## Searching crystals of space group Imm2 for a target shear modulus

There are 13 crystals of space group Imm2 to choose from. We want a shear modulus of 29.01 GPa, with a tolerance of 0.70 GPa. LAMMPS computes one candidate at a time with Stillinger-Weber.

The mean nearest-neighbour distances below are taken from earlier calculations, one per candidate.

```
candidate,mean nearest-neighbour distance (Å)
ZnCd4Se2S3,2.484
Cd3TeSeS,2.619
ZnCd2Hg2Se5,2.578
Hg3TeSeS,2.621
ZnCd2Te2Se,2.652
Zn2Hg3Te5,2.699
CdHg2S3,2.530
Zn2HgTe3,2.668
Zn3Hg2Te4Se,2.643
Cd5Te4Se,2.732
Zn3TeSeS,2.457
ZnCdHgSe3,2.547
CdHg2Se3,2.625
```

For crystals of space group Imm2, mean nearest-neighbour distances and shear moduli mostly move in opposite directions in earlier results. So a larger mean nearest-neighbour distance points to a lower shear modulus. The choice follows this rule.

Cd3TeSeS is calculated first. Its shear modulus is 27.72 GPa.

The value is too low. We choose ZnCdHgSe3, whose mean nearest-neighbour distance is smaller, at 2.547 Å. It returns 25.10 GPa.

ZnCdHgSe3 did not behave as expected. Its value moved away from the target. The mean nearest-neighbour distance alone does not decide the result. We continue. Since the value is too low, a candidate with a smaller mean nearest-neighbour distance is chosen. ZnCd4Se2S3 (2.484 Å) gives 34.49 GPa.

A linear estimate asks for a mean nearest-neighbour distance of about 2.521 Å. Of the remaining crystals, CdHg2S3 is nearest, with 2.530 Å. This gives 29.33 GPa.

That is the crystal we wanted. The search took four runs.